This search looks for the share of Nb replaced by Mo that gives Ta2Nb3WC3N3 (P31m) a volume per atom of 10.897 Å³, with a tolerance of 0.020 Å³. All runs use PET-OMat-S in UPET. The available settings are limited to 0, 33.3, 66.7 and 100 %.

The search starts at 33.3 %, which gives 10.730 Å³. This is too low, and one run does not show which way to go. A second run at 100 % gives 10.416 Å³. The value moved away from the target. A run at 0 %, in the opposite direction, gives 10.905 Å³. This lies within the tolerance of the target, so the search ends.